**Screening crystals that contain beryllium for a given value of effective electron mass**

This section searches 11 crystals that contain beryllium for one whose effective electron mass is 0.30 mₑ, within 0.01 mₑ. Each candidate is calculated in turn with PBE in the unnamed plane-wave code.

The following table lists the minimum direct gap of each candidate, taken from earlier calculations.

```
candidate	structure	minimum direct gap (eV)
ZnBe3Se4	P-43m	2.8
Zn3Be2Te3Se2	R3m	0.8
ZnBe3Se3S	R3m	2.6
ZnBe3Hg2Te6	P3m1	0.6
Be3HgSeS3	P3m1	1.2
ZnBe3TeSe2S	Cm	1.8
Be3HgO4	Amm2	1.2
ZnBeTeSe	P3m1	1.3
Be3CdHgSe5	Imm2	1.2
BaBe3O4	P-62c	4.4
Be3CdO4	I-42m	3.0
```

In earlier results for crystals that contain beryllium, a larger effective electron mass is mostly found together with a larger minimum direct gap. This helps in picking the next candidate. Starting with Be3CdO4, the calculation gives 0.37 mₑ. With the value too high, a candidate with a smaller minimum direct gap follows. ZnBe3Se3S, whose minimum direct gap is 2.6 eV, gives 0.42 mₑ. For ZnBe3Se3S, the value moved away from the target. The minimum direct gap is evidently not the only factor, and the search continues. With the value too high, a candidate with a smaller minimum direct gap follows. ZnBe3TeSe2S, whose minimum direct gap is 1.8 eV, gives 0.30 mₑ. With this, the search has found the crystal it was looking for after three runs.